The question is which of 11 crystals that contain tin has a minimum direct gap equal to 5.797 eV to within 0.200 eV. Candidates are calculated one after another with PBE0, using VASP. Atomic positions and cell parameters were taken from a preceding PBE relaxation.

The mean atomic mass of each candidate is already known and is listed below.

| candidate | mean atomic mass (u) |
|---|---|
| CdSnF6 (R-3) | 43 |
| GeSn2Te3 (P-3m1) | 115 |
| SnC (P6_3mc) | 65 |
| SrCaSn2O6 (P4/mmm) | 46 |
| Hf3SnO8 (P-43m) | 65 |
| Ti2SnO6 (C222) | 34 |
| Ca6SnPbO2 (Fm-3m) | 60 |
| Ba2TiSnO6 (P4mm) | 54 |
| PbSnS2 (R-3m) | 98 |
| GeSnN2 (P2_1/c) | 55 |
| Hf3SnO8 (P-4m2) | 65 |

For crystals that contain tin, earlier results indicate that mean atomic mass and minimum direct gap mostly move in opposite directions: a higher mean atomic mass goes with a smaller minimum direct gap. This relation is used to select candidates.

For Ca6SnPbO2, the first crystal calculated, the minimum direct gap comes out as 1.020 eV.

To raise the result, Ti2SnO6 is chosen, whose mean atomic mass is lower (34 u). Its value is 5.808 eV.

The value lies within the tolerance around the target of 5.797 eV, so this crystal is the one sought.